The aim is to find the biaxial strain in the (001) plane at which the volume per atom of NaLaTi2O6 (I-42m) comes to 11.601 Å³, within 0.040 Å³, using PBEsol calculations in GPAW. The accessible settings are limited to -2.4, -1.2, 0, +1.2 and +2.4 %, and no intermediate values can be run.

Starting at 0 %, the result is 11.424 Å³. At this stage the value is too low. Given that stretching a crystal usually gives it more volume, +1.2 % is the setting to try next, and it gives 11.607 Å³. This is within the tolerance of the target, and the search ends. Between the runs, interpolation puts the point of exactly 11.601 Å³ at about +1.16 %.